### Screening of crystals of space group R3m that contain phosphorus for a target elastic constant C33

From 9 crystals of space group R3m that contain phosphorus, a crystal with an elastic constant C33 of 113.2 GPa, within 6.0 GPa, was sought. Each candidate was calculated individually with PET-OMat-S in UPET 0.3.1.

The table below gives the mean nearest-neighbour distance for each candidate, as obtained in previous calculations.

```
candidate,mean nearest-neighbour distance (Å)
BaZrPCl,2.7937
B4AsPN2,1.7098
Ga3In4AsP6,2.4796
Ga2AsP,2.4111
GaInBiP,2.5342
Cr3PO7,1.7533
Al5As2P3,2.4025
AlGa4Sb3P2,2.5072
Al8SbAs2P5,2.4129
```

Candidates were selected using the trend found earlier for crystals of space group R3m that contain phosphorus: a larger mean nearest-neighbour distance mostly came with a lower elastic constant C33. A first calculation for B4AsPN2 yielded an elastic constant C33 of 532.0 GPa. The next candidate, BaZrPCl, was chosen for its larger mean nearest-neighbour distance of 2.7937 Å, because the previous value was too high. It gave 66.3 GPa. The value was below the target. A crystal with a smaller mean nearest-neighbour distance, AlGa4Sb3P2 at 2.5072 Å, was calculated next and yielded 113.7 GPa. This crystal met the requirement, and the search ended after three runs.